The biaxial strain in the (001) plane at which Al4Cu4PdSn (Cm) reaches a given density

The runs below search for the biaxial strain in the (001) plane that gives Al4Cu4PdSn (Cm) a density of 6.54 g/cm³, allowing 0.01 g/cm³ either way. They were done with PBEsol in VASP. The settings covered by the runs are 0, +0.5, +1 and +1.5 %. No other settings can be checked with this data.

The search starts at 0 %, where the result is 6.60 g/cm³. The current value is too high, and stretching a crystal usually lowers its density. The search therefore moves to +0.5 %, which gives 6.57 g/cm³. Drawing a straight line through the last two results puts the target near +1.00 %. The closest setting that can be used is +1 %, and it gives 6.54 g/cm³. This is within the tolerance, and the search ends after three runs.